Finding the pressure that gives AlGaAg2O4 (C2/m) a target minimum direct gap

Using HSE06@PBE in GPAW 26.7.0, we looked for the pressure at which the minimum direct gap of AlGaAg2O4 (C2/m) equals 3.125 eV to within 0.020 eV. Before these calculations, all structures were relaxed with PBEsol. The settings open to us are 0, 5, 10, 15 and 20 GPa, and no runs are possible in between.

A first run at 20 GPa comes out at 3.181 eV.

The first run used the setting at the very end of the range, and its result came out too high. That leaves only the settings on one side of it, so the next run used 10 GPa, which gave 3.051 eV.

A straight line through the last two runs reaches the target at about 15.7 GPa. The nearest available setting is 15 GPa, and it gives 3.116 eV.

This lies within the tolerance of the target, so the search ends here, after three runs.